Calculations with SevenNet-l3i5 in SevenNet are made, candidate by candidate, to find which of 11 crystals of space group P4/mmm that contain oxygen reaches a maximum zone-centre phonon frequency without LO shift of 521.7 cm⁻¹ within 8.0 cm⁻¹. The bulk modulus of each candidate is known from earlier calculations and is listed below.

```
candidate   bulk modulus (GPa)
RbLaSn2O6                144.5
Ba2CeNbO6                123.3
Sr3ZnFe2O6                94.5
Ba2TaSnO6                102.3
ZnCdCu2O4                159.3
CaRuSeO2                 102.3
Ba2HfVO6                 152.1
RbKNb2O6                 172.5
BaRu2SnO6                168.1
TiMnPb2O6                154.5
TiPbSeO2                 101.1
```

Among crystals of space group P4/mmm that contain oxygen, a higher bulk modulus has mostly gone with a higher maximum zone-centre phonon frequency without LO shift in earlier results. The choice of candidate is guided by this.

For RbLaSn2O6, the first candidate, a maximum zone-centre phonon frequency without LO shift of 655.1 cm⁻¹ is obtained.

As the last value lies above the target, Ba2TaSnO6, with a lower bulk modulus of 102.3 GPa, follows. It yields 519.4 cm⁻¹.

This result is close enough to 521.7 cm⁻¹, and the crystal is taken as the one sought. In total, two runs were made.